**Finding a crystal with a set minimum direct gap among crystals of three elements**

The question for this entry: which of 12 crystals of three elements has a minimum direct gap of 3.058 eV, within 0.080 eV? We calculate the minimum direct gap with HSE06@PBE in GPAW, one candidate at a time. The atomic positions and cell shapes used here were obtained earlier with PBE. We have the mean atomic mass for all candidates in hand. Here it is.

```
candidate                  mean atomic mass (u)
TaSbO5 (Cmcm)                              54.7
GaPO4 (I-4)                                27.4
HfMoO5 (Pmn2_1)                            50.6
SrSnO3 (cubic perovskite)                  50.9
NaAlO2 (Fd-3m)                             20.5
Zr3GeO8 (P-4m2)                            39.5
Si6GeC5 (P31m)                             25.1
Zn4TeSe3 (P-43m)                           78.3
AlIn3N4 (P-43m)                            53.4
ZnCdSe2 (R3m)                              83.9
MgZn3O4 (I-42m)                            35.6
Na2ZnO2 (Ibam)                             28.7
```

Earlier results for crystals of three elements show that those with a higher mean atomic mass mostly have a smaller minimum direct gap. We use this to guide the choice among the candidates. We begin with Zn4TeSe3 and obtain 1.830 eV. To bring the value up we choose a lower mean atomic mass: AlIn3N4 has 53.4 u and gives 1.334 eV. This goes against our rule of thumb: AlIn3N4 took us away from the target. So the mean atomic mass is only a rough guide, and the search goes on. Since we fell short, we look for a lower mean atomic mass. Na2ZnO2, at 28.7 u, gives 3.021 eV. That meets the target of 3.058 eV within the tolerance, and the search stops here.